Among 16 crystals that contain bismuth, one is sought whose minimum direct gap is 1.44 eV, within 0.09 eV. Each candidate is calculated in turn, using PBE in VASP 6.6.1. The following table collects known values. It lists the volume per atom of each candidate, as found in earlier calculations.

\begin{tabular}{lr}
\hline
candidate & volume per atom (Å³) \\
\hline
AlBiO3 (R32) & 12.5 \\
Ba2YBiO6 (Fm-3m) & 16.3 \\
CaBi2O4 (R3m) & 17.8 \\
LaGa2BiO6 (I-42m) & 12.0 \\
LaAl2BiO6 (P4/mmm) & 11.0 \\
TaBiSe4 (I4\_1/a) & 28.3 \\
LaScBi2O6 (R3) & 16.0 \\
NaBiO2 (C2/c) & 16.1 \\
KHf2BiO6 (Pmm2) & 14.4 \\
LaAl2BiO6 (R3) & 11.2 \\
KBiTe2 (R-3m) & 38.1 \\
Ba2TaBiS6 (R-3) & 26.7 \\
AlBiO3 (C2/m) & 13.0 \\
Cs2BiSbO4 (C2) & 25.8 \\
GaIn2BiS6 (R3) & 23.1 \\
KLi6BiO6 (R-3m) & 11.0 \\
\hline
\end{tabular}

The choice is guided by earlier results. For crystals that contain bismuth, those with a larger volume per atom mostly show a smaller minimum direct gap.

1. The first calculation is for AlBiO3 (C2/m). Its minimum direct gap is 1.55 eV.
2. The result is too high. The next candidate is KHf2BiO6, with a larger volume per atom of 14.4 Å³. It gives 3.25 eV.
3. For KHf2BiO6, the value moved away from the target, against the rule. The volume per atom alone does not decide the result. The search continues. As the result exceeds the target, the next candidate has a larger volume per atom. This is TaBiSe4, at 28.3 Å³, which gives 0.53 eV.
4. On a straight line through the last two points, the target lies at a volume per atom of about 23.6 Å³. GaIn2BiS6, with 23.1 Å³, is nearest among those left. Its result is 1.48 eV.

The value is close enough to 1.44 eV. This crystal is therefore the answer.